I look among 12 films with (001) faces for one with an electron affinity of 3.476 eV, to within 0.100 eV. Each candidate is calculated in turn with LDA in GPAW 26.7.0. Structure relaxation was done earlier, with r2SCAN. The band gap of every candidate is known from earlier calculations. I list them here.

| candidate | crystal structure | film | band gap (eV) |
|---|---|---|---|
| CdSb(001) | Pbca | 8.5 Å | 0.750 |
| SiGeO4(001) | P-42_1m | 16.7 Å | 1.007 |
| SnO2(001) | Fd-3m | 6.7 Å | 1.157 |
| Al4GeO8(001) | C2/m | 15.2 Å | 2.089 |
| MgSiO3(001) | C2/c | 9.8 Å | 3.111 |
| HfO2(001) | rutile | 8.0 Å | 3.146 |
| PbF2(001) | Pnma | 7.6 Å | 4.302 |
| SiO2(001) | rutile | 9.4 Å | 2.588 |
| Li2SO4(001) | P2_1/c | 7.9 Å | 5.782 |
| GaAs(001) | Pa-3 | 3.5 Å | 1.655 |
| ZrGeO4(001) | I4_1/a | 10.5 Å | 3.640 |
| CaCl2(001) | Pnnm | 10.3 Å | 4.794 |

In earlier results for films with (001) faces, band gaps and electron affinities mostly move in opposite directions, a larger band gap with a smaller electron affinity. That guides which candidate I try.

Run 1 is PbF2(001), giving 2.240 eV. Too low. I switch to a smaller band gap, choosing SiO2(001) at 2.588 eV: 4.392 eV. A straight line through the last two results puts the target at a band gap of about 3.318 eV. Of the candidates left, HfO2(001) is nearest (3.146 eV), and it gives 2.386 eV. Linear estimate: a band gap of about 2.843 eV. Among the remaining crystals MgSiO3(001) comes closest at 3.111 eV. It gives 3.360 eV. No match found. I made four runs in total. The data so far and the search rule suggest the crystal should have a band gap from 2.588 eV to 3.111 eV, but every candidate left untried falls outside that range. The closest was MgSiO3(001) (3.360 eV).